### Selection of crystals that contain lead by formation energy

For 16 crystals that contain lead, the formation energy is calculated successively with PBEsol in VASP until one is found with a value of -2.630 eV/atom, within 0.100 eV/atom.

The following table lists the candidates together with their mean atomic mass, which is already known.

\begin{tabular}{lr}
\hline
candidate & mean atomic mass (u) \\
\hline
RuPbSeO3 (Amm2) & 73 \\
Cu6SnPb (Pmm2) & 88 \\
Ga5Pb3 (C222) & 121 \\
ZrTi2PbO6 (I-42m) & 49 \\
Lu6ZnPbC2 (P4/mmm) & 135 \\
TiRuPb2O6 (P4/mmm) & 66 \\
CdPb2Te3 (C2) & 152 \\
HgPb5Se2S4 (P-6m2) & 127 \\
MgZr2PbO6 (R3m) & 51 \\
Cs2PbSe3 (Cmcm) & 118 \\
Hg2Pb2Te3Se (Pm) & 160 \\
Au2SnPbTe4 (I-4) & 154 \\
Ge3PbSe4 (Cm) & 93 \\
Pb6TeSe2S3 (C2/m) & 135 \\
Ba2RuPbO6 (P4/mmm) & 68 \\
Ge2PbSe3 (Immm) & 98 \\
\hline
\end{tabular}

In crystals that contain lead, a higher mean atomic mass has usually been associated with a higher formation energy. This observation, limited to crystals that contain lead, guides the order in which candidates are examined. The first calculation concerns Cs2PbSe3 and yields a formation energy of -0.705 eV/atom. As the result is too high, ZrTi2PbO6 is chosen next, its mean atomic mass of 49 u being lower. It produces -2.621 eV/atom. This crystal is therefore the one sought, and the search concludes.